The aim was an electron affinity of 3.71 eV for Zn2AsBr (R3m), within 0.04 eV, by adjusting the thickness of a film with (11-20) faces. All runs were r2SCAN+rVV10 calculations in the unnamed code. Bear in mind that the only settings available for runs are 4, 6.1, 8.1 and 10.1 Å.

The first run, at 10.1 Å, gave 3.99 eV. The first run used a setting at one end of the range, and its result was too high. That leaves only the settings on one side, so I tried 6.1 Å next, which gave 3.71 eV. That falls within the tolerance, so no further runs were needed.